The mean nearest-neighbour distance of Te (Pm-3m) is to be brought to 2.8108 Å (tolerance 0.0100 Å) by varying the share of Te replaced by Se. Each run uses PBEsol in VASP. Only the following settings are open for runs: 0, 37.5, 62.5, 87.5 and 100 %.

Initial setting 0 %. Result: 3.1530 Å. The starting setting was the end of the available range, and its value was too high. The search can move in one direction only. Next: 37.5 %, giving 3.0215 Å.

The last two runs, joined by a straight line, put the target near 98 %. At 100 %, the nearest setting, the result is 2.7882 Å. Target bracketed by 37.5 % and 100 %. Run at 87.5 % gives 2.8385 Å. Search ended without a match. The results for 87.5 % and 100 %, which are neighbouring settings, lie on either side of 2.8108 Å, both outside tolerance. 100 % is closest at 2.7882 Å. Interpolated setting for the target: about 94 %.